## Locating a crystal of specified band gap among crystals that contain oxygen

The task is to find, among 11 crystals that contain oxygen, one with a band gap of 4.259 eV to within 0.200 eV. Candidates are calculated one by one with WC in Quantum ESPRESSO. The calculations start from structures relaxed beforehand with LDA. The known mean atomic masses of the candidates are as follows.

```
candidate	structure	mean atomic mass (u)
Al2GaInO6	Cm	33.45
BaCaTi2O6	Fm-3m	36.91
SiO2	Cc	20.03
AlGaO3	R-3	28.94
HfWO5	Pmn2_1	63.19
LiBO2	P3m1	12.44
MgZnO2	R-3m	30.42
Sr2ZrSnS2O4	I4/m	51.33
Sr2TiNbO6	P4/mmm	41.20
CoHgPd2O4	C2/m	67.04
BiFeO3	R3c	62.56
```

In earlier results for crystals that contain oxygen, those with a higher mean atomic mass have mostly shown a smaller band gap. The search makes use of this.

The first candidate is HfWO5, with a band gap of 0.690 eV.

The value lies below the target, so MgZnO2, whose mean atomic mass of 30.42 u is lower, is calculated next, giving 2.829 eV.

The result falls short of the target. The next candidate is therefore SiO2, whose mean atomic mass is lower at 20.03 u, and it yields 5.820 eV.

Linear estimation from the last two results points to a mean atomic mass near 25.45 u. AlGaO3, whose mean atomic mass is 28.94 u, is the closest left, and it gives 4.276 eV.

With the target of 4.259 eV met within the tolerance, the search ends here, after four runs, with this crystal.